The question here is which of 13 crystals that contain aluminium has a minimum direct gap of 2.9 eV, within 0.1 eV, with the minimum direct gap calculated for one candidate at a time at the revTPSS level in VASP.

Earlier calculations provide the volume per atom for every candidate, as summarised below.

```
candidate    structure  volume per atom (Å³)
ScAlGa2N4        P-42m                 12.02
AlIn2SbAs2        Imm2                 28.63
Ga3AlAs4         P-43m                 22.84
GaAlAs2            R3m                 22.89
AlAgSe2          I-42d                 24.58
Al2Ga2InAs5         Cm                 23.91
GaAlAs2         Pmn2_1                 22.90
AlGaIn4As5P         Cm                 26.12
AlIn4P5          I-4m2                 24.73
AlBP2              R3m                 16.00
GaAl3As4          Pmm2                 22.93
BaZrAl2O6        I-42m                 10.78
ScAl2N3           P3m1                 11.86
```

For crystals that contain aluminium, earlier results show that the volume per atom and the minimum direct gap mostly move in opposite directions, with a larger volume per atom usually coinciding with a smaller minimum direct gap, and the search made use of this. The first calculation, for GaAl3As4, returns 1.5 eV. Because the last value is too low, ScAlGa2N4 is chosen next for its smaller volume per atom of 12.02 Å³, yielding 2.7 eV. The value lies below the target, which points to a candidate whose volume per atom is smaller. For BaZrAl2O6, with 10.78 Å³, the result is 3.0 eV. The crystal thus satisfies the requirement, and the search concluded after three runs.